Which of 14 crystals that contain indium reaches a minimum direct gap of 1.29 eV, within 0.07 eV? We answer this with r2SCAN in the unnamed code, calculating one candidate at a time.

Each candidate already has a volume per atom from earlier calculations. The table collects these values.

| candidate | structure | volume per atom (Å³) |
|---|---|---|
| Ga2InN3 | P6_3mc | 12.7 |
| In2CuAgTe4 | I-4 | 32.1 |
| YIn3N4 | Cmmm | 13.1 |
| Ti2InNi2P | R3m | 15.4 |
| AlInSbAs | P3m1 | 28.9 |
| Ga3InP4 | P3m1 | 21.6 |
| Al2GaInSbAs3 | P1 | 25.7 |
| ScIn3N4 | P3m1 | 15.3 |
| ZnIn2O4 | spinel | 12.7 |
| Al3InSb4 | R3m | 30.8 |
| AlGaInN3 | P3m1 | 12.4 |
| GaInCdO4 | Imma | 12.6 |
| AlGa2InSb4 | R3m | 30.6 |
| Li2ScInO4 | I-4m2 | 10.5 |

Earlier results for crystals that contain indium show that those with a larger volume per atom mostly have a smaller minimum direct gap. This guides the choice among the candidates.

AlInSbAs comes first and gives a minimum direct gap of 0.35 eV.

Since the value is too low, we move to a smaller volume per atom and calculate Ga3InP4 (21.6 Å³), which yields 1.26 eV.

After two runs, Ga3InP4 reaches 1.26 eV, within the tolerance.